## Screening films that contain titanium for a given ionisation energy

One candidate at a time, PBE calculations in VASP give the ionisation energy of 11 films that contain titanium, until one reaches 6.565 eV within 0.100 eV. Before these calculations, the crystal structures had been relaxed with PBEsol. Earlier calculations give the band gap of each candidate:

```
candidate	crystal structure	film	band gap (eV)
Ti2InN3(10-10)	P-3m1	5.3 Å	0.88
Cs2TiCl6(111)	Fm-3m	17.6 Å	2.31
Ti2CO2(100)	I-4m2	9.8 Å	0.19
Sr2TiO4(001)	I4/mmm	18.8 Å	2.02
KTiSe2(11-20)	R3m	3.7 Å	0.35
MgTiO3(11-20)	R-3	10.1 Å	2.95
ZrTiO4(001)	I4_1/a	5.2 Å	3.23
HfTiO4(100)	–	12 Å, O at the surface	3.49
Sr2ZrTiO6(100)	I4/m	11.2 Å	2.99
TiO2(10-11)	P3_121	7.8 Å	3.42
Hf2Ti2TeO7(100)	–	12 Å, Te at the surface	0.49
```

Earlier results for films that contain titanium show that those with a larger band gap mostly have a higher ionisation energy. This guides the choice among the candidates.

The first candidate is ZrTiO4(001), with an ionisation energy of 7.363 eV. To lower the result, we choose Cs2TiCl6(111), whose band gap of 2.31 eV is smaller. The calculation gives 6.593 eV. This crystal is therefore the one sought, and the search ends after two runs.